Goal: a density of 6.286 g/cm³ for Zr3NbO8 (P-4m2), within 0.007 g/cm³, by adjusting the pressure. All runs use PBEsol in Quantum ESPRESSO. The available settings are 0, 1.5, 3 and 4.5 GPa. I cannot run the calculation at any other value.

At 1.5 GPa, the first calculation yields 6.335 g/cm³.

The value so far is too high. Since pressure raises the density, I moved to 0 GPa, which gave 6.286 g/cm³.

With that, the target is met and no further runs are needed.